## Maximum zone-centre phonon frequency without LO shift of BiO2 (C2/c) and the strain along [100] under uniaxial stress required for a given value

At what strain along [100] under uniaxial stress does the maximum zone-centre phonon frequency without LO shift of BiO2 (C2/c) reach 663 cm⁻¹, within 1 cm⁻¹? Calculations with r2SCAN in the unnamed code are used to answer this. Only the settings -2.4, -1.6, -0.8 and 0 % may be used for the runs.

The search begins at 0 %, which gives 656 cm⁻¹. The search began at the end of the range. That first value was too low. So the remaining settings all lie on one side. Next comes -1.6 %, which gives 671 cm⁻¹. Drawing a straight line through the two latest results gives roughly -0.75 %. The run is made at -0.8 %, the nearest available, and returns 663 cm⁻¹. This falls within the tolerance of the target, so the search ends.